At which biaxial strain in the (0001) plane does Cu (hcp) reach a minimum optical phonon frequency of 109.2 cm⁻¹, within 0.6 cm⁻¹? Runs with EAM in LAMMPS 22 Jul 2025 answer this. We can compute at -2, -1, 0, +1 and +2 %, and at no setting in between.

The first calculation, at 0 %, returns 112.4 cm⁻¹. Too high, and the direction is not yet known. Second run at +1 %: 115.5 cm⁻¹. A straight line through the last two runs reaches the target near -1.0 %. Nearest available setting -1 % gives 109.3 cm⁻¹. That meets the target of 109.2 cm⁻¹ within tolerance. Search closed after three runs.

Below is each run from this entry, listed in the order it was made.

```
strain (%)  min. optical phonon at Γ (cm⁻¹)
0                                     112.4
1                                     115.5
-1                                    109.3
```